The aim is to find the pressure at which the lattice parameter a of Si2GeO6 (C222) reaches 5.071 Å, within 0.007 Å. Calculations with PBEsol in VASP 6.6.1 are used. Runs can be made at 0, 3, 6 and 12 GPa and at no other settings.

The first run, at 0 GPa, gives 5.143 Å. The result so far is too high. The search continues on the side indicated by the fact that pressure usually shortens the lattice parameters, with 3 GPa giving 5.105 Å.

A linear estimate from the last two runs gives about 5.7 GPa. The closest setting available is 6 GPa, which yields 5.069 Å. With the target of 5.071 Å met within tolerance, no further run is needed. The search took three runs.